Consider Gd2MoSiO8 (I-4). Calculations with PBEsol in VASP 6.6.1 are used to find the biaxial strain in the (001) plane at which its density equals 6.744 g/cm³, to within 0.010 g/cm³. Only the settings -1.5, -0.75, 0, +0.75 and +1.5 % are open to calculation, so the search proceeds over this list alone.

The first run, at 0 %, gives 6.631 g/cm³. So far the value is too low. Since stretching a crystal usually lowers its density, the next setting should lie on the side that corrects this, and we therefore try −0.75 %, which gives 6.686 g/cm³. Drawing a straight line through the last two results, we expect the target near −1.54 %. We therefore run at −1.5 %, the closest setting available, and obtain 6.742 g/cm³. This is within the tolerance of the target, so the search ends here.